# Search for the biaxial strain in the (111) plane that gives Na3ClO (Pm-3m) the wanted minimum direct gap

Calculations with G0W0@PBEsol (VASP 6.6.1) were used to establish which biaxial strain in the (111) plane brings the minimum direct gap of Na3ClO (Pm-3m) to 3.97 eV, with a tolerance of 0.01 eV. Structural relaxation had been carried out separately with PBEsol, prior to the calculations reported here. Only the settings -2, -1, 0, +1 and +2 % were accessible in the calculations.

A value of 4.13 eV is obtained in the first run, at 0 %.

A second run at -1 % is needed, since the first value lies above the target and says nothing about the direction. It returns 4.17 eV.

The last step went the wrong way, so the next run is at +1 %, on the other side, and gives 4.04 eV.

From a straight line through the two most recent results, the target should be met at roughly +2.1 %. At +2 %, the nearest available setting, the result is 3.96 eV.

At +2 %, the value of 3.96 eV agrees with 3.97 eV within the tolerance.